The aim of this part is to find the strain along [001] under uniaxial stress at which the mean nearest-neighbour distance of Ti3MoN2 (Imm2) reaches 2.0133 Å, to within 0.0020 Å, using r2SCAN calculations in VASP. Only the settings -1.5, 0, +1.5 and +3 % were available for the runs.

The search begins at +1.5 %, where the result is 2.0398 Å. Physics gives a clear hint here: stretching a crystal usually moves its atoms apart. With the value too high, the next setting to try was −1.5 %, and it produced 2.0138 Å. This meets the target of 2.0133 Å within the tolerance, which brought the search to an end.